## Which biaxial strain in the (001) plane gives MnCoNi2 (Pmmm) the wanted mean nearest-neighbour distance

To find the biaxial strain in the (001) plane at which the mean nearest-neighbour distance of MnCoNi2 (Pmmm) is 2.4306 Å, within 0.0020 Å, I ran a series of calculations with PBEsol in GPAW 26.7.0. I should add that I can only run the calculations at -2.4, -1.6, -0.8 and 0 % and at nothing in between.

The first setting was 0 %, with a result of 2.4428 Å. The value so far was too high, and since stretching a crystal usually moves its atoms apart, the next setting had to lie on the side that corrects this. I chose −0.8 %, which gave 2.4389 Å.

A straight line through the last two runs reaches the target at about −2.50 %, and the nearest setting available is −2.4 %, which gave 2.4105 Å. On a straight line through the previous two points the target falls at about −1.27 %. Taking the nearest setting, −1.6 %, gave 2.4303 Å. Since this lies within the tolerance, the search was complete after four runs.